The task is to find the share of Si replaced by Ti that brings the mean nearest-neighbour distance of SiO2 (P6_3/mmc) to 1.68 Å, within 0.01 Å. Each run is a calculation with HSE06 in VASP. Runs are possible at 0, 25, 50, 75 and 100 %, and at no other setting.

The first setting is 25 %. It gives 1.62 Å. The value is too low, but one run gives no direction. A further run at 50 % is needed. It yields 1.65 Å.

Drawing a straight line through the last two points, we expect the target near 75 %. The run at 75 %, the nearest setting, gives 1.72 Å. The settings 50 % and 75 % are neighbours, and the target of 1.68 Å lies between their results. Neither result is within the tolerance. The closest is 50 %, with 1.65 Å. A straight line between the two results reaches the target at about 61 %.